We look for the share of Ag replaced by Fe at which Ag (fcc) has a lattice parameter a of 4.111 Å, within 0.002 Å. The runs use PBE in Quantum ESPRESSO. The calculations are restricted to the settings 0, 3.7, 6.25 and 12.5 %.

The search begins at 0 %, where the value is 4.148 Å. The first run, made at the end of the available range, gave too high a value. This leaves the settings on one side only. Of these, 3.7 % is next, and it yields 4.139 Å. Fitting a straight line to the last two runs gives roughly 15.2 %. The closest setting is 12.5 %, where the value is 4.110 Å. This meets the target 4.111 Å within the tolerance. The search ends, having taken three runs.